Which of 8 crystals of space group Pm-3m that contain fluorine has a shear modulus of 29.01 GPa, within 0.50 GPa? To find out, the shear modulus is calculated with PBE in Quantum ESPRESSO, one candidate at a time.

Previous calculations supply the starting point here, namely the formation energy of each candidate:

```
candidate  formation energy (eV/atom)
BaSr3F8                        −3.911
Cd3PbF8                        −2.212
Sr3CdF8                        −3.482
K4IF3                          −2.174
CdPb3F8                        −2.321
CsLi3F4                        −2.301
CsK3F4                         −2.656
CsNa3F4                        −2.461
```

The choice is guided by a trend seen in earlier results for crystals of space group Pm-3m that contain fluorine: those with a higher formation energy mostly have a lower shear modulus.

1. The first candidate is CdPb3F8, and its shear modulus comes out at 21.54 GPa.
2. That is too low, so the next candidate should have a lower formation energy: CsK3F4, with −2.656 eV/atom. It gives 13.64 GPa.
3. Contrary to the rule of thumb, CsK3F4 lands further from the target, a reminder that the formation energy does not tell the whole story. The search continues from here. Being too low, the result points towards a lower formation energy, so BaSr3F8 is tried next. Its formation energy is −3.911 eV/atom, and it yields 28.97 GPa.

The result sits close enough to the target to settle the matter, and the search ends with this crystal after three runs.